Target: a bulk modulus of 70.52 GPa, within 6.00 GPa, among 16 crystals that contain aluminium. Candidates are calculated sequentially with PET-MAD-S 1.6 in UPET. Values of volume per atom from earlier calculations are available for all candidates:

| candidate | structure | volume per atom (Å³) |
|---|---|---|
| HfAl | P4/mmm | 18.4 |
| Al5Pd | I4/mcm | 16.7 |
| GaAlAs2 | R3m | 22.9 |
| Nb4Al2CN | P-3m1 | 14.3 |
| Sc2Hf2Al3 | P6/mmm | 19.8 |
| Sc2AlInN4 | C2/m | 10.9 |
| Al4Sb2AsP | Cm | 25.3 |
| Al3GaSb3As | Pm | 27.7 |
| Al3InSb2P2 | Pmm2 | 25.9 |
| TiAlN2 | P-4m2 | 11.3 |
| AlIn2AsP2 | P3m1 | 24.8 |
| Al3GaB2P6 | Cm | 17.3 |
| LiLu4AlSe8 | F-43m | 25.7 |
| Na2AlCoO4 | C2/m | 9.3 |
| Al6Cu2Ru | Cmmm | 16.2 |
| Al2In6SbAsP6 | Cm | 25.6 |

For crystals that contain aluminium, earlier calculations indicate that a lower bulk modulus mostly accompanies a larger volume per atom. The candidates are ranked accordingly. First, Al4Sb2AsP is calculated, giving 60.57 GPa. The result lies below the target. We therefore move to a smaller volume per atom and try AlIn2AsP2 (24.8 Å³), which gives 66.21 GPa. With this result inside the tolerance, the crystal sought has been found.